Search over 11 crystals that contain gallium. Target volume per atom: 11.774 Å³ within 0.700 Å³. Each candidate is a separate TM calculation in VASP 6.6.1.

Candidates and their known mean atomic mass:

| candidate | mean atomic mass (u) |
|---|---|
| GaCuSe2 (I-42d) | 72.80 |
| AlGa3Ru2 (C2) | 73.05 |
| BaTiGaIr (F-43m) | 111.78 |
| MgScGa (half-Heusler) | 46.33 |
| GaAuTe2 (I-42d) | 130.47 |
| Al2GaAs2P (Imm2) | 50.75 |
| GaAgTe2 (I-42d) | 108.20 |
| GaN (wurtzite) | 41.87 |
| Ga2O3 (R-3c) | 37.49 |
| Zn2GaCuS4 (I-42m) | 49.03 |
| Al2GaSb2P (Imm2) | 66.36 |

The search relies on earlier results for crystals that contain gallium. In these, the volume per atom is mostly larger where the mean atomic mass is higher. First: BaTiGaIr. Result: 18.972 Å³. Too high. So the next pick has a lower mean atomic mass. AlGa3Ru2, with 73.05 u, gives 13.833 Å³. A straight line through the last two results puts the target at a mean atomic mass of about 57.53 u. Al2GaAs2P comes nearest among those left, at 50.75 u. It gives 21.729 Å³. The rule of thumb fails for Al2GaAs2P. Other factors besides the mean atomic mass matter. The search continues. With the value above the target, the search moved to Ga2O3, a crystal with a lower mean atomic mass (37.49 u), which gives 9.838 Å³. Drawing a straight line through the last two results gives a mean atomic mass of about 39.65 u. GaN, at 41.87 u, is the nearest candidate left. Its result is 11.444 Å³. This is the crystal that was looked for. The search ends here.